We search 12 films that contain aluminium for an ionisation energy of 5.730 eV, within 0.030 eV. Each candidate needs its own calculation. These use r2SCAN in GPAW. The atomic positions and cells had already been relaxed with PBEsol. For each candidate, the band gap is already known from previous calculations. The table collects them.

```
candidate,crystal structure,film,band gap (eV)
Al4GaP5(100),Imm2,7.7 Å,1.705
Al2AsP(11-20),R3m,11.8 Å,1.397
Al2In3As5(100),Imm2,4.2 Å,1.925
Al2TeC(11-20),R3m,7.2 Å,1.099
AlN(10-10),wurtzite,16.2 Å,3.288
Al2GaP2N(100),Imm2,9.0 Å,1.199
AlGaAsN(11-20),P3m1,7.1 Å,0.828
AlGaBP3(010),Imm2,3.6 Å,1.551
AlP(10-10),wurtzite,6.7 Å,2.119
Al2GaInP4(010),Cm,9.8 Å,1.327
AlGa2P3(100),I-4m2,7.7 Å,1.561
Al5As4P(100),Imm2,8.0 Å,1.532
```

Earlier results for films that contain aluminium show a trend. Those with a larger band gap mostly have a higher ionisation energy. We use this to choose the next candidate. First comes Al2TeC(11-20). The calculated ionisation energy is 4.803 eV. We are below the target. Next is AlN(10-10), with a larger band gap of 3.288 eV. Its result is 5.857 eV. This is too high. So we pick a crystal with a smaller band gap: AlP(10-10), with 2.119 eV. It gives 6.012 eV. The result for AlP(10-10) moved away from the target. This goes against the rule of thumb. So the band gap is not all that counts. We continue the search. We are above the target. Next is AlGa2P3(100), with a smaller band gap of 1.561 eV. Its result is 5.785 eV. Draw a straight line through the last two points. It meets the target at a band gap of about 1.426 eV. We take Al2AsP(11-20), with 1.397 eV, which gives 5.786 eV. Al2AsP(11-20) did not behave as the rule of thumb predicts. Its result moved away from the target. The band gap is only a rough guide. We go on. We are above the target. Next is Al2GaInP4(010), with a smaller band gap of 1.327 eV. Its result is 5.756 eV. This crystal meets the tolerance. The search ends after six runs.